At which biaxial strain in the (0001) plane does the volume per atom of SrCaNF (R3m) equal 17.08 Å³, within 0.02 Å³? r2SCAN calculations in VASP 6.6.1 are used to answer this. Runs are available at -0.5, 0, +0.5 and +1 % and at no intermediate or further settings.

The run at 0 % is the first and gives 17.14 Å³. It is known that stretching a crystal usually gives it more volume. With the current value too high, this points to -0.5 % as the next setting. The run gave 17.03 Å³. The search ends without a setting that fits. Between -0.5 % and 0 %, two neighbouring settings, the result passes 17.08 Å³, yet neither is close enough. The best is -0.5 % at 17.03 Å³. Interpolating linearly gives about -0.27 % for the target.